## The volume per atom of AlGa7As8 (Cm) as a function of biaxial strain in the (100) plane

At which biaxial strain in the (100) plane does AlGa7As8 (Cm) have a volume per atom of 23.15 Å³, within 0.07 Å³? Calculations with PBE in GPAW provide the answer. We cannot choose the setting freely, because runs are possible only at -2, -1, 0, +1 and +2 %.

The first run, at 0 %, gives 23.93 Å³. Our current result is too high. We know from physics that stretching a crystal usually gives it more volume. This points to −1 % as the next setting, and the calculation gives 23.57 Å³. A straight line through the last two runs reaches the target at about −2.2 %. The nearest setting available is −2 %, which gives 23.20 Å³. The result therefore meets the target of 23.15 Å³ within the tolerance, and we end the search.